This search varies the share of Cd replaced by Hg for Cd5Te4Se (I-4). The target is a volume per atom of 32.938 Å³, give or take 0.020 Å³. The calculations use PBEsol in VASP. We can run at 0, 20, 60, 80 and 100 %. No other settings are possible.

First run: at 60 %, the value is 33.212 Å³. Too high so far. To find the direction, we try 20 %. The result is 33.029 Å³.

A straight line through the two latest points suggests 0 %. Running at 0 %, as close as the settings allow, gives 32.928 Å³. The tolerance is met, so the search ends. It took three runs in total.